The aim is to find, among 15 indium-doped crystals, one whose change in volume per atom equals 0.95 % within 0.10 %. Candidates are calculated one at a time with PBEsol, using the unnamed plane-wave code. Earlier calculations give the distance to the site's neighbours for every candidate, as listed in the following table.

\begin{tabular}{lrrr}
\hline
candidate & crystal structure & defect & mean distance to neighbours (Å) \\
\hline
Cd2AsP3 & C2 & In-doped, cell of 24 atoms & 2.6796 \\
LiAg2Sn & Heusler & In-doped, cell of 32 atoms & 2.8206 \\
MgZnGeSnO6 & R3 & In-doped, cell of 40 atoms & 2.1033 \\
CdCu2GeTe4 & I-42m & In-doped, cell of 40 atoms & 2.8375 \\
ThCoSn & P-62m & In-doped, cell of 27 atoms & 3.0699 \\
Sc2Ge2O7 & C2/m & In-doped, cell of 33 atoms & 2.0214 \\
BaMgAgGe2 & I-4m2 & In-doped, cell of 45 atoms & 2.8000 \\
Cu2O & Pn-3m & In-doped, cell of 48 atoms & 2.3180 \\
SrSiO3 & C2/c & In-doped, cell of 30 atoms & 2.0271 \\
ZrHfSi2 & P2\_1/m & In-doped, cell of 32 atoms & 2.7935 \\
LaScPd6 & P4/mmm & In-doped, cell of 32 atoms & 2.8605 \\
ZnCu2GeTe4 & I-42m & In-doped, cell of 32 atoms & 2.8180 \\
Cu2HgSiTe4 & I-42m & In-doped, cell of 40 atoms & 2.7713 \\
Si2GeSnC2 & P3m1 & In-doped, cell of 36 atoms & 2.1848 \\
MgZnSi2O6 & R3 & In-doped, cell of 40 atoms & 2.0911 \\
\hline
\end{tabular}

The choice of candidates follows a trend from earlier results for indium-doped crystals: a larger distance to the site's neighbours mostly comes with a smaller change in volume per atom.

The calculation begins with In-doped Cd2AsP3 and yields 1.18 %. This is above the target, so a crystal with a larger distance to the site's neighbours is next: In-doped Cu2HgSiTe4, with 2.7713 Å. It gives 1.25 %. With In-doped Cu2HgSiTe4, the result departs further from the target, contrary to expectation. Factors other than the distance to the site's neighbours therefore matter, and we continue. Since the result exceeds the target, the next candidate has a larger distance to the site's neighbours. This is In-doped LaScPd6 (2.8605 Å), which gives 0.97 %. The search is thus complete after three runs, with this crystal as the result.